Here we're looking for the share of Co replaced by Pt that gives CoNiPd2 (R3m) a volume per atom of 13.98 Å³, within 0.04 Å³. The calculations are done with EAM in LAMMPS 22 Jul 2025. Keep in mind that the choices are 0, 25, 50, 75 and 100 %. We can't do a run at any other setting.

At 0 %, the result is 13.18 Å³. Here the first run already used the outermost setting and landed too low. With only one side left to try, we take 25 %, and the result is 13.40 Å³. The linear estimate from the last two runs puts the target at about 91 %. At 100 %, the nearest option, we get 14.00 Å³. That's within the tolerance of the target, so we can stop here.